To find which of 13 crystals of space group R3 reaches a formation energy of -2.21 eV/atom within 0.06 eV/atom, the candidates are calculated in turn with PBE+U in VASP. Each candidate's mean atomic mass is already known. The table below lists these values.

| candidate | mean atomic mass (u) |
|---|---|
| ScCo2BiO6 | 46.78 |
| ScNbMn2O6 | 34.37 |
| NbCrSnO6 | 39.96 |
| NaNbCr2O6 | 31.59 |
| K2VSi3O9 | 23.83 |
| Gd15Al4Ga | 126.82 |
| SrNi3Pb4O12 | 64.22 |
| Cr2InSbO6 | 43.66 |
| CrAl3O6 | 22.89 |
| AlCo3B6O15 | 20.35 |
| Al3FeB6O15 | 17.67 |
| MnNi2SeO6 | 34.73 |
| VPb3O4F3 | 72.14 |

The choice of candidates is guided by earlier results for crystals of space group R3: there, a higher mean atomic mass mostly comes with a higher formation energy.

For the first candidate, ScNbMn2O6, the calculation gives -2.88 eV/atom. Since the value is too low, a candidate with a higher mean atomic mass is chosen next. This is SrNi3Pb4O12, whose mean atomic mass is 64.22 u, and its result is -1.42 eV/atom. From the last two points, a straight line predicts a mean atomic mass of roughly 48.07 u. The nearest remaining crystal is ScCo2BiO6, with 46.78 u. It yields -1.95 eV/atom. By a straight line through the two latest results, the target lies near a mean atomic mass of 38.22 u. So next is NbCrSnO6, at 39.96 u: -2.21 eV/atom. The search is complete after four runs, because this crystal matches the target within the tolerance.